Here is our question. At which share of Ga replaced by In does the lattice parameter b of ScAl2Ga3N6 (Cm) reach 3.2953 Å, within 0.0100 Å? We answer it with PBEsol calculations in VASP. Only the following settings can be chosen for a run: 0, 33.3, 66.7 and 100 %.

We begin at 0 %. The first run gives 3.2085 Å. A result that is too low at the outermost setting leaves only one direction open. The subsequent run therefore used 33.3 %, for which the value was 3.2662 Å.

The direction was correct, but the step was too small. So we try 100 %. The result is 3.3792 Å. The target lies between the results at 33.3 % and 100 %. So we try 66.7 %, which lies between them. It gives 3.3225 Å. The search ends without a match. The target is 3.2953 Å. It lies between the results for 33.3 % and 66.7 %, which are neighbouring settings. Neither result is within the tolerance. 66.7 % comes closest, with 3.3225 Å. By linear interpolation, the target would be reached at about 51 %.